We search for the biaxial strain in the (100) plane at which the in-plane stress of CoNiSiGe (P4mm) reaches 3.5 GPa within 0.4 GPa, using PBEsol calculations in GPAW. The available settings are limited to -3, -1.5, +1.5 and +3 %.

At +1.5 %, the first calculation yields 1.9 GPa.

The current value is too low. Since more stretching needs more tensile stress, the next run uses +3 % and gives 3.5 GPa. The search therefore ends after two runs, since the result falls within the tolerance.